Which of the crystals of space group P2_13 has the wanted formation energy

We searched 13 crystals of space group P2_13 for one with a formation energy of -0.8868 eV/atom, within 0.0300 eV/atom, computing the formation energy of each candidate in turn with PET-OMAD-S in UPET. Earlier calculations provide the mean nearest-neighbour distance for the candidates, as summarised in the table.

| candidate | mean nearest-neighbour distance (Å) |
|---|---|
| BaPtAs | 2.73 |
| ReSi | 2.39 |
| Ga2AsP | 2.38 |
| Al2AsP | 2.37 |
| RuGe | 2.44 |
| PdSbS | 2.51 |
| In2AsP | 2.57 |
| BeAu | 2.48 |
| AlPt | 2.59 |
| OsSi | 2.38 |
| RhGe | 2.45 |
| GaPt | 2.59 |
| BaPtGe | 2.68 |

Among crystals of space group P2_13, a larger mean nearest-neighbour distance has mostly gone with a lower formation energy in earlier results, and this guides which candidate to try.

1. We started with Al2AsP, which gives -0.3659 eV/atom.
2. Since the result is too high, we chose In2AsP, whose mean nearest-neighbour distance is larger at 2.57 Å, and obtained -0.0939 eV/atom.
3. With In2AsP the value moved the wrong way, so the mean nearest-neighbour distance is not the only factor at work, and we carried on with the remaining candidates. Since the result is too high, we chose BaPtAs, whose mean nearest-neighbour distance is larger at 2.73 Å, and obtained -0.9646 eV/atom.
4. A straight line through the last two results puts the target at a mean nearest-neighbour distance of about 2.72 Å. Of the remaining candidates, BaPtGe (2.68 Å) comes nearest, and it gives -0.8847 eV/atom.

With this the target of -0.8868 eV/atom is met within the tolerance, and this crystal is the answer.